## Using share of Sn replaced by C to adjust the density of Si3Sn (P3m1)

The question is this. At which share of Sn replaced by C does the density of Si3Sn (P3m1) reach 3.292 g/cm³, within 0.040 g/cm³? We answer it with calculations using MACE-MPA-0 in MACE 0.3.16. The available settings are limited to 0, 25, 50, 75 and 100 %. Other settings cannot be computed.

The first run, at 0 %, gives 3.517 g/cm³. The first setting tried was the outermost one available. The value it produced was too high. Only one direction is left open. The next run uses 25 % and returns 3.437 g/cm³.

A straight line through the last two runs reaches the target at about 70 %. The nearest available setting is 75 %, which gives 2.980 g/cm³. A linear estimate from the last two runs puts the target at about 41 %. The closest setting we can use is 50 %, and it gives 3.318 g/cm³. This meets the target of 3.292 g/cm³ within the tolerance. The search took four runs.